Which of 8 crystals of space group P-4m2 has a volume per atom of 28.43 Å³, within 0.60 Å³? We calculate the volume per atom with SevenNet-l3i5 in SevenNet, one candidate at a time.

The following table lists the mean atomic mass of each candidate, which is known beforehand.

| candidate | mean atomic mass (u) |
|---|---|
| ZnGeAs2 | 71.96 |
| In2AsP | 83.88 |
| Ga4BiP3 | 72.60 |
| Ga4BiAs3 | 89.08 |
| Ga4BiSb3 | 106.64 |
| Zn2Co2Ru2SiGe | 68.94 |
| HfTi2NbO8 | 41.26 |
| Mn4Ru2SiGe | 65.33 |

For crystals of space group P-4m2, previous results indicate that mean atomic mass and volume per atom mostly rise together, so that a higher mean atomic mass points to a larger volume per atom. This serves as a guide in the search.

We take HfTi2NbO8 first and obtain a volume per atom of 10.71 Å³.

We are below the target and move to In2AsP, whose mean atomic mass of 83.88 u is higher. This gives 28.04 Å³.

This is the crystal the search looks for, and the search ends after two runs.